The question here is at which strain along [0001] under uniaxial stress the uniaxial stress of Mg5In (P-62m) reaches -0.73 GPa, within 0.08 GPa. It is answered with PET-MAD-S 1.6 calculations in UPET 0.3.1. For this question the available runs cover -1.5, -0.75, +0.75 and +1.5 % only.

The opening run is made at -0.75 % and comes out at -0.32 GPa.
Given that more stretching needs more tensile stress, a result that is too high calls for a move toward -1.5 %. The run there gives -0.68 GPa.
The answer is therefore -1.5 %, with a value of -0.68 GPa, reached in two runs.